Selection from crystals that contain titanium by formation energy

Here the question is which of 14 crystals that contain titanium reaches a formation energy of −0.89 eV/atom within 0.10 eV/atom, answered by calculating one candidate at a time with WC in SIESTA.

The mean nearest-neighbour distance of each candidate, known from earlier calculations, is listed in the following table.

```
candidate           mean nearest-neighbour distance (Å)
TiAlWC (P6_3mc)                                   2.270
BaSrTi2O6 (Amm2)                                  2.091
Ti2O3 (R-3c)                                      1.998
HfTiMoSi6 (P2)                                    2.555
Ti3Hg (Pm-3n)                                     2.644
ZrHfTi2Si3Ge (Pm)                                 2.558
Ti2TaNbSi8 (Pm)                                   2.506
TiO (NiAs type)                                   2.132
Ti3N2O3 (Cmc2_1)                                  1.924
Zr2HfTiO8 (Cm)                                    2.005
TiGe2N4 (R3m)                                     1.945
TiTaRhRu (P4mm)                                   2.645
Sr3ZrTi2O9 (P-3m1)                                2.121
TiTa3C4 (Pmmm)                                    2.197
```

In earlier results for crystals that contain titanium, a larger mean nearest-neighbour distance usually came with a higher formation energy. Candidates were selected with this in mind. First in line is TiTaRhRu, yielding −0.57 eV/atom. As the value is above the target, ZrHfTi2Si3Ge is chosen next for its smaller mean nearest-neighbour distance of 2.558 Å, and it gives −0.83 eV/atom. The search thus ends with this crystal, which meets the target within the tolerance.